**The share of Si replaced by Sn that gives SiC (zinc blende) a chosen Debye temperature**

The question here is at which share of Si replaced by Sn the Debye temperature of SiC (zinc blende) reaches 857 K, within 70 K. It is answered with MACE-MPA-0+D3(BJ) calculations in MACE. For this question the available runs cover 0, 25, 50, 75 and 100 % only.

Starting at 75 %, the calculation gives 447 K. This is too low, and since a single run does not show which way to go, a second one is made at 25 %, giving 737 K. By a linear estimate from the last two runs, the target should lie near 4 %. Using the closest available setting, 0 %, gives 1067 K. This search does not end in a match. The results for the neighbouring settings 0 % and 25 % lie on either side of the target of 857 K, each outside the tolerance. The nearer is 25 % at 737 K. By linear interpolation, the target corresponds to about 16 %.